Let's find which pressure brings the maximum zone-centre phonon frequency without LO shift of SrPd2As2 (I4/mmm) to 251.31 cm⁻¹, within 3.00 cm⁻¹. The calculations use LDA in VASP 6.6.1. The set of possible runs is limited to 0, 2, 4 and 8 GPa.

The first run, at 0 GPa, gives 219.64 cm⁻¹. So the opening run was at the edge of the range, and it gave too low a value. There is no room to go further out, which means every remaining candidate is on one side. We take 4 GPa next and get 249.41 cm⁻¹. That is within the tolerance, so the search ends here, after two runs.